Question: at which strain along [001] under uniaxial stress does the band gap of BaCu2O2 (I4_1/amd) reach 1.388 eV, within 0.010 eV? The answer is obtained from PBEsol calculations in VASP 6.6.1. Calculations are available only at 0, +1, +2 and +3 %.

At 0 %, the calculation yields 1.293 eV.

The value from the first run, taken at the outermost setting, was too low. This left one side of the range open, and +1 % was tried next, with the result 1.389 eV.

This meets the target within the tolerance. No further runs were made.